The aim here is to find the strain along [11-20] under uniaxial stress that gives Zr5CuSn3 (P6_3/mcm) a volume per atom of 20.25 Å³ within 0.02 Å³. All calculations were done with PBEsol in GPAW. Only -3, -2, -1 and 0 % can be used as settings.

The first run, at 0 %, gives 20.45 Å³. I found the value to be too high. As stretching a crystal usually gives it more volume, the next setting to try was -1 %, and it gave 20.34 Å³. A linear estimate from the last two points gives about -1.8 %, so I chose the nearest available setting, -2 %. This yields 20.25 Å³. This falls within the tolerance, which ends the search after three runs.